We want the biaxial strain in the (001) plane that brings the density of states near the Fermi level of Fe2CoPd (P4/mmm) to 0.75 states/eV per atom. A deviation of up to 0.01 states/eV per atom is accepted. The runs use PBE, in the unnamed plane-wave code. Calculations can be run at -4.5, -3, -1.5 and 0 %, and at no other setting.

We start at −4.5 %. The result is 0.96 states/eV per atom. The first setting was the outermost one available. Its value was too high. So the remaining choices all lie on one side. We try −3 % next and obtain 0.86 states/eV per atom. A linear estimate from the last two points puts the target near −1.3 %. We run at −1.5 %, the closest setting on offer, and get 0.76 states/eV per atom. The result falls within the tolerance. No further runs are needed.